Screening crystals that contain oxygen by density

Which of 11 crystals that contain oxygen has a density of 10.8 g/cm³, within 0.2 g/cm³? We calculated the density for one candidate at a time with PBE in Quantum ESPRESSO. For all candidates the mean atomic mass is already available:

| candidate | mean atomic mass (u) |
|---|---|
| HfSn3O8 (Cmmm) | 55.2 |
| Al2O3 (Ia-3) | 20.4 |
| Sr2SbPO6 (Fm-3m) | 42.4 |
| Sr2RhS2O2 (Imm2) | 53.5 |
| Au4SO (P-43m) | 139.3 |
| ZnIn4CdO8 (F-43m) | 54.6 |
| TiRuPb2O6 (P4/mmm) | 65.9 |
| SrCaTi2O6 (Cmcm) | 31.9 |
| LiCo7O8 (R-3m) | 34.2 |
| Mg2SiO4 (P6_3mc) | 20.1 |
| La2AlCoO6 (P4/mmm) | 46.0 |

Going by earlier results for crystals that contain oxygen, candidates with a higher mean atomic mass should mostly have a higher density, so the choice is made on that basis.

First up is LiCo7O8: its density comes out at 6.2 g/cm³.

The value is too low, so the next candidate, TiRuPb2O6, has a higher mean atomic mass (65.9 u). It yields 8.8 g/cm³.

The result is below the target, so we moved to Au4SO, whose mean atomic mass is higher at 139.3 u. It gives 10.9 g/cm³.

So this is the one, and the search is complete after three runs.